At which biaxial strain in the (100) plane does the Fermi velocity of TiPd (Pmma) reach 3.110 ×10⁵ m/s, within 0.020 ×10⁵ m/s? This is determined by calculations with PBEsol in VASP. No settings other than -1.2, 0, +1.2 and +2.4 % were considered in the calculations.

A first run is made at 0 %. It gives 2.954 ×10⁵ m/s. The result lies below the target. To find the direction, a second run is performed at +2.4 %, which yields 2.738 ×10⁵ m/s.

The last two runs, joined by a straight line, place the target at about -1.7 %. At -1.2 %, the nearest setting available, 3.121 ×10⁵ m/s is obtained. The deviation from the target is within the tolerance. The search was therefore closed.

The following table lists every run described above, in the order of execution.

```
strain (%)  mean Fermi velocity (×10⁵ m/s)
0                                    2.954
2.4                                  2.738
-1.2                                 3.121
```